In this exercise, the Debye temperature of 13 crystals of space group Pnnm is calculated candidate by candidate with PBEsol in the unnamed plane-wave code, until one is found at 847.3 K within 30.0 K.

The table below lists the volume per atom of the candidates, as obtained in earlier calculations.

| candidate | volume per atom (Å³) |
|---|---|
| RuP2 | 14.3 |
| PtGe2 | 17.4 |
| TiMoN2 | 9.6 |
| MgCl2 | 21.4 |
| HfMoN2 | 10.7 |
| Rh2B | 11.7 |
| NiSe2 | 17.2 |
| CaCl2 | 27.3 |
| NbMoN2 | 10.2 |
| VMoN2 | 9.1 |
| MgNb2S4 | 17.6 |
| CaI2 | 39.8 |
| CaBr2 | 31.9 |

For crystals of space group Pnnm, earlier results indicate that the Debye temperature is mostly lower where the volume per atom is larger. The choice of candidate is guided accordingly.

The first candidate is MgCl2. Its Debye temperature comes out as 355.9 K. As the result is too low, we proceed to VMoN2, whose volume per atom of 9.1 Å³ is smaller. The calculation gives 854.9 K. This crystal is therefore the one sought, and the search ends here.